We search 11 crystals of space group P-6m2 for a longitudinal speed of sound of 9.160 km/s within 0.200 km/s, calculating each candidate separately with PET-MAD-S 1.6 in UPET. We already know the mean atomic mass of every candidate, as the following table shows.

\begin{tabular}{lr}
\hline
candidate & mean atomic mass (u) \\
\hline
K2ZnCdSb2 & 83.25 \\
Ta2NbCN2 & 82.47 \\
KSr2AsI2 & 90.51 \\
MgZnSe2 & 61.91 \\
HfNbN2 & 74.85 \\
TaNbN2 & 75.47 \\
ScV2N2Cl & 35.05 \\
MgCuSe2 & 61.45 \\
V2SiS2N2 & 31.73 \\
RuMoGe & 89.88 \\
TaRuWC & 119.47 \\
\hline
\end{tabular}

The search draws on a trend from earlier results: crystals of space group P-6m2 with a higher mean atomic mass mostly have a lower longitudinal speed of sound.

We start with KSr2AsI2, whose longitudinal speed of sound comes out as 3.099 km/s.

That is too low, so the next candidate has a lower mean atomic mass: V2SiS2N2, at 31.73 u. It gives 9.131 km/s.

This is the crystal the search looks for, so the search stops.